### Target Debye temperature in crystals of space group P2/m

Task: find which of 12 crystals of space group P2/m has a Debye temperature of 477.3 K, within 20.0 K. Debye temperature calculated one candidate at a time with PET-OMat-S in UPET 0.3.1.

Candidates with their mean nearest-neighbour distance, as calculated before:

```
candidate   mean nearest-neighbour distance (Å)
AlCo3Ni4                                   2.45
InCuAu2Sn4                                 2.74
HfTi2VN4                                   2.14
CrMo3N4                                    2.12
Zr2HfTiN4                                  2.22
TaNbRu2                                    2.64
ZrW2Mo                                     2.77
NaCrTeS4                                   2.53
FeCoNiPt                                   2.57
FeNiPd2                                    2.61
Cu2AgIr                                    2.67
HfNb2WN4                                   2.21
```

The choice of candidates relies on earlier results for crystals of space group P2/m, in which a larger mean nearest-neighbour distance has mostly come with a lower Debye temperature.

HfTi2VN4 first. Result 660.6 K. Above target. The next candidate, AlCo3Ni4, has a larger mean nearest-neighbour distance of 2.45 Å and returns 469.9 K. Accepted as the crystal looked for. Total: two runs.